This search covered 10 crystals that contain nitrogen and sought a minimum direct gap of 1.99 eV, within 0.10 eV. Each candidate was calculated individually with HSE06 using the unnamed code.

Values of the mean nearest-neighbour distance from earlier calculations were available for all candidates and are given below.

```
candidate    structure  mean nearest-neighbour distance (Å)
AlGa4InN6         Cmmm                                2.072
ScN          rock salt                                2.244
LaN           P6_3/mmc                                2.474
YN           rock salt                                2.441
InN        zinc blende                                2.157
InN           wurtzite                                2.155
YN            P6_3/mmc                                2.315
GaN          rock salt                                2.105
GaN           wurtzite                                1.945
AlN           wurtzite                                1.886
```

The selection relied on a trend observed earlier for crystals that contain nitrogen: where the mean nearest-neighbour distance was larger, the minimum direct gap was mostly smaller.

The first candidate was GaN (wurtzite), with a calculated minimum direct gap of 3.21 eV. This result was too high, so a crystal with a larger mean nearest-neighbour distance was taken next: GaN (rock salt), with 2.105 Å, gave 4.22 eV. The value for GaN (rock salt) did not follow the rule of thumb and lay further from the target. The mean nearest-neighbour distance alone thus did not decide the outcome, and the search proceeded. As the result was too high, YN (P6_3/mmc) followed, with a larger mean nearest-neighbour distance of 2.315 Å. It gave 1.96 eV. The result met the target of 1.99 eV within the tolerance, and this crystal was taken as the one sought.